We ask at which biaxial strain in the (001) plane the Fermi velocity of TiRh2W (P4/mmm) reaches 4.050 ×10⁵ m/s, within 0.020 ×10⁵ m/s, and answer with PBEsol calculations in GPAW. Runs are available at -0.8, 0, +0.8 and +1.6 % and at no other setting.

We start at 0 % and obtain 3.911 ×10⁵ m/s. Since the value falls short of the target and one run gives no direction, we add a run at -0.8 %. It returns 4.041 ×10⁵ m/s. With this the search reaches 4.050 ×10⁵ m/s within the tolerance and stops.